This search looks among 8 crystals that contain lead for a formation energy of -3.073 eV/atom within 0.100 eV/atom. Each candidate is calculated in turn with LDA in VASP 6.6.1. Each candidate's volume per atom, taken from earlier calculations, appears in the following table.

| candidate | structure | volume per atom (Å³) |
|---|---|---|
| PbO2 | rutile | 13.829 |
| GePb9 | R3m | 37.950 |
| SnPbBi2 | P-6m2 | 37.659 |
| BePbSeS | Pmm2 | 23.157 |
| ZrTiPb2 | Pmma | 21.462 |
| SrZr2PbO6 | P4/mmm | 13.862 |
| Ba2Sr4SnPbO2 | P-4m2 | 27.631 |
| BaTi2PbO6 | P4/mmm | 12.056 |

For crystals that contain lead, earlier results indicate that formation energy is mostly higher where volume per atom is larger. The search uses this to pick candidates.

The search begins with ZrTiPb2, which gives -0.109 eV/atom.

Since the result is above the target, BaTi2PbO6 is chosen next for its smaller volume per atom of 12.056 Å³. Its result is -3.100 eV/atom.

That matches -3.073 eV/atom closely enough, so the search stops after two runs.